The target is a minimum direct gap of 2.43 eV for Si (diamond), within 0.02 eV. I varied the shear strain between [110] and [001] and calculated each setting with WC in FLEUR. The geometries come from an earlier relaxation with r2SCAN. That is not the method behind the values here. The settings available to me are 0, +1.12, +2.25 and +3.38 %, and nothing in between.

Starting at 0 %, I got 2.54 eV.

My first run sat at the very end of the available settings. Its value came out too high. So the search can only move in one direction. I ran +2.25 % next. The result is 2.28 eV.

Drawing a straight line through the last two points puts the target near +1.0 %. The nearest setting I can use is +1.12 %. It gives 2.42 eV.

That result meets the target within the tolerance. No further runs are needed.